### Setting the in-plane stress of Zn3Ni3AuPt (P-4m2) by adjusting the biaxial strain in the (100) plane

At which biaxial strain in the (100) plane does the in-plane stress of Zn3Ni3AuPt (P-4m2) come to 1.1 GPa, within 0.3 GPa? This is determined here with PBE calculations carried out in GPAW. For this question, the available settings are -1.6, -0.8, +0.8 and +1.6 %. Runs at any setting in between cannot be made.

The search begins at −0.8 %, where the result is −1.4 GPa. More stretching needs more tensile stress, as is known from physics. With the current value too low, this fixes the side on which the next setting lies, and +1.6 % was therefore run. Its result was 2.2 GPa. A straight line through the last two results reaches the target at about +0.87 %. The nearest available setting is +0.8 %, which gives 1.2 GPa. This is within the tolerance, and the search ends here after three runs.